### Tuning the mean nearest-neighbour distance of SiC (zinc blende) by biaxial strain in the (111) plane

The task is to determine the biaxial strain in the (111) plane that brings the mean nearest-neighbour distance of SiC (zinc blende) to 1.8894 Å, allowing a deviation of 0.0006 Å. Each run is a PBEsol calculation in VASP 6.6.1. Consider only -1, 0, +1 and +2 %, since runs at any other setting are not possible here.

The run at 0 % returns 1.8876 Å. The current result is too low. It is known that stretching a crystal usually moves its atoms apart. The search therefore moves to +2 %, which gives 1.8910 Å.

The line through the two most recent results meets the target at roughly +1.1 %. Rounded to an available setting, this is +1 %, giving 1.8895 Å. The tolerance is satisfied, and the search is complete.